Using PBE+D3(BJ) in CP2K, we look through 11 crystals that contain arsenic one by one for a bulk modulus of 62 GPa, within 2 GPa. Earlier calculations provide the volume per atom for every candidate, shown here.

| candidate | volume per atom (Å³) |
|---|---|
| B2SbAs (P-4m2) | 15.7 |
| AlBSbAs (R3m) | 20.9 |
| Al3Ga3Sb3As2P (P31m) | 25.4 |
| Al4AsP3 (Amm2) | 20.9 |
| Sn2AsP (P4/mmm) | 22.7 |
| Al4Sb3As (P-43m) | 27.5 |
| Al2GaSb2As (P3m1) | 27.2 |
| LiAsO2 (R-3m) | 10.6 |
| In3SbAs2 (Imm2) | 30.9 |
| Al3As2P (I-4m2) | 22.0 |
| Ga4SbAs3 (P-43m) | 24.6 |

In earlier work on crystals that contain arsenic, the bulk modulus has generally been lower where the volume per atom is larger, so we pick candidates with that in mind.

1. The first candidate is LiAsO2, and its bulk modulus comes out as 102 GPa.
2. Too high, then, so we look for a larger volume per atom and pick Al3As2P (22.0 Å³). The result is 77 GPa.
3. The last two results, taken on a straight line, reach the target at a volume per atom of approximately 28.8 Å³. The candidate closest to this value is Al4Sb3As (27.5 Å³), for which the result is 57 GPa.
4. The linear estimate from the last two results is a volume per atom of about 26.1 Å³. The closest remaining candidate is Al3Ga3Sb3As2P, at 25.4 Å³, which gives 62 GPa.

That makes this the crystal we were after, and the search is complete.